Calculations with GLLB-SC in GPAW, done one candidate at a time, are used to find which of 9 crystals that contain zinc has an effective electron mass of 0.513 mₑ within 0.020 mₑ. All structures were first relaxed with PBE.

Earlier calculations give the minimum direct gap of each candidate, as listed below.

| candidate | minimum direct gap (eV) |
|---|---|
| ZnF2 (rutile) | 6.643 |
| Zn2Cd4Te3Se3 (Cm) | 1.090 |
| Mg6ZnSnSe8 (C2/m) | 1.975 |
| Zn2GeSnN4 (Pc) | 1.512 |
| CaZnCdTe3 (P3m1) | 1.531 |
| ZnF2 (Pbcn) | 6.772 |
| ZnCdSeS (Pmm2) | 1.859 |
| MgZnF4 (Cmmm) | 8.775 |
| Zn3SeS2 (P3m1) | 2.560 |

The choice is guided by earlier results for crystals that contain zinc: those with a larger minimum direct gap mostly have a larger effective electron mass.

1. Starting with MgZnF4 gives 0.604 mₑ.
2. Since the result exceeds the target, ZnF2 (Pbcn) follows, its minimum direct gap being smaller at 6.772 eV. The result is 0.497 mₑ.

With this result, the crystal sought has been found, and the search stops after two runs.